The aim is to find, among 9 crystals that contain zirconium, one whose formation energy is −1.42 eV/atom to within 0.06 eV/atom. Each candidate is calculated in turn with PBE, using VASP 6.6.1.

The table below lists the mean atomic mass of each candidate, which is already known.

| candidate | structure | mean atomic mass (u) |
|---|---|---|
| ZrVZn | P-62c | 69.18 |
| Zr3V2GaSn3 | P6_3/mcm | 89.05 |
| Zr4AlN3 | P6_3/mmc | 54.24 |
| ZrHgB2O6 | R-3 | 40.94 |
| CaLu2ZrCu4 | R-3m | 91.93 |
| ZrNbZn2 | Amm2 | 78.72 |
| LuZrNbAl | Pmm2 | 96.52 |
| ZrGe3Sn2O9 | P-3m1 | 46.03 |
| ZrHfSe4 | P-4m2 | 97.60 |

Among crystals that contain zirconium, a higher mean atomic mass has mostly gone with a higher formation energy in earlier results. We use that to guide the choice.

1. To start, we calculate LuZrNbAl and get −0.04 eV/atom.
2. Being too high, this points towards a lower mean atomic mass. The candidate Zr4AlN3, with a mean atomic mass of 54.24 u, gives −1.45 eV/atom.

This crystal meets the requirement, which finishes the search after two runs.